The aim was to find the pressure that brings the lattice parameter c of Ir2Si (P6_3/mmc) to 5.42 Å, within 0.01 Å. The calculations used r2SCAN in VASP. The accessible settings are restricted to 0, 5, 10 and 20 GPa.

We started at 0 GPa and obtained 5.46 Å. So far the result is too high. It is known that pressure usually shortens the lattice parameters. The search therefore moves to 10 GPa. There the value is 5.39 Å. From the last two runs, a linear estimate puts the target at about 5.7 GPa. The run at the nearest setting, 5 GPa, yielded 5.42 Å. This meets the tolerance. In total, the search required three runs.

The table that follows reports each run in the order of calculation.

| pressure (GPa) | c (Å) |
|---|---|
| 0 | 5.46 |
| 10 | 5.39 |
| 5 | 5.42 |